Find the biaxial strain in the (10-10) plane for which the net spin moment per atom of Zr6MnTe2 (P-62m) is 0.10 μB, to within 0.01 μB. The net spin moment per atom comes from PBE calculations in the unnamed code. The available settings are -3, -1.5, 0, +1.5 and +3 %. There are no runs at any other setting.

Starting point: +1.5 %, which gives 0.19 μB. Too high, and one run alone gives no direction. At -1.5 % the result is 0.13 μB. On a straight line through the last two results, the target sits at about -3.0 %. At -3 %, the nearest setting, we get 0.10 μB. Inside the tolerance. The search finishes after three runs.